Looking through crystals that contain arsenic for a given mean nearest-neighbour distance

I am looking for a crystal among 15 crystals that contain arsenic whose mean nearest-neighbour distance is 2.515 Å, within 0.009 Å. Each candidate is calculated in turn with PBEsol+D3(BJ) in VASP. For all candidates the mean atomic mass is known in advance:

```
candidate           mean atomic mass (u)
AlAs (zinc blende)                    51
Al2AsP (P-4m2)                        40
Al2In2BiAs3 (Pm)                      90
In4SbAs3 (P-43m)                     101
Al4SbAs3 (P-43m)                      57
AlGa2As3 (P3m1)                       65
Ga4SbAs3 (P-43m)                      78
Al2In4As5P (P3m1)                     77
GaAs (zinc blende)                    72
InAs (zinc blende)                    95
ZnGeAs2 (I-42d)                       72
Al4As3P (Amm2)                        45
AlIn3As4 (P-43m)                      84
GaInSbAs (Pmm2)                       95
GaAlAs2 (P3m1)                        62
```

For crystals that contain arsenic, earlier results suggest that a higher mean atomic mass mostly goes with a larger mean nearest-neighbour distance, and the choice of candidates follows this. Starting with GaInSbAs, the mean nearest-neighbour distance is 2.553 Å. Above target. The next choice is AlIn3As4, with a lower mean atomic mass of 84 u, giving 2.511 Å. The search is complete after two runs, since this crystal is the one that was looked for.